At what biaxial strain in the (0001) plane does the minimum direct gap of Zr2Hf3Se7S3 (P3m1) reach 1.359 eV, within 0.008 eV? We answer this with r2SCAN+D3(BJ) calculations in the unnamed code. We can carry out calculations at -1.5, -0.75, 0, +0.75 and +1.5 %, and at no other settings.

A first calculation at 0 % yields 1.324 eV. The value lies below the target, so a second point at +0.75 % was calculated to fix the direction. It gives 1.362 eV. Close enough to 1.359 eV, so the search is complete. By interpolation, the value 1.359 eV itself lies at about +0.691 %.